The search covers 16 point defects in crystals that contain tellurium and seeks a change in volume per atom of 4.248 %, within 0.300 %, using r2SCAN+D3(BJ) in GPAW for one candidate after another. The table below lists the distance to the site's neighbours for each candidate, taken from earlier calculations.

| candidate | crystal structure | defect | mean distance to neighbours (Å) |
|---|---|---|---|
| Ga3InTe4 | P3m1 | 25% P | 2.392 |
| ZrTiPt2Te8 | P2/m | 12.5% Bi | 2.768 |
| InSiTe3 | P-31m | Sn-doped, cell of 30 atoms | 3.063 |
| Pt3TeSe5 | P3m1 | 20% P | 2.424 |
| Bi2TeSe2 | R-3m | 12.5% As | 2.843 |
| HgTe | zinc blende | 25% Bi | 2.828 |
| GaInTeSe | R3m | Bi-doped, cell of 28 atoms | 2.682 |
| Mo4TeSe3S4 | Pm | 25% Nb | 2.476 |
| CuTe | Pmmn | 25% Bi | 2.777 |
| NbWTeSe3 | P3m1 | Bi-doped, cell of 24 atoms | 2.806 |
| Bi5SbTe5Se4 | P3m1 | 25% I | 3.217 |
| WMoTe2Se2 | P3m1 | V-doped, cell of 24 atoms | 2.581 |
| Hf4TeSe7 | Pm | 14.3% Bi | 3.056 |
| Ga2TeSe | R3m | 25% Bi, −1.2% biaxial strain in the (0001) plane | 2.728 |
| W2TeSeS2 | P3m1 | Mo-doped, cell of 24 atoms | 2.555 |
| In6Te3Se2S | P3m1 | 16.7% Cd | 2.758 |

Among point defects in crystals that contain tellurium, a larger distance to the site's neighbours mostly goes with a larger change in volume per atom, according to earlier results. The search uses this to choose candidates.

The first result, for V-doped WMoTe2Se2, is -0.486 %. The result falls short of the target. The search moves to a larger distance to the site's neighbours and takes Hf4TeSe7 with 14.3% Bi (3.056 Å), which gives 2.793 %. Since the value lies below the target, the search picks Bi5SbTe5Se4 with 25% I, whose distance to the site's neighbours of 3.217 Å is larger. It gives 4.301 %. The crystal therefore fits the target, which ends the search.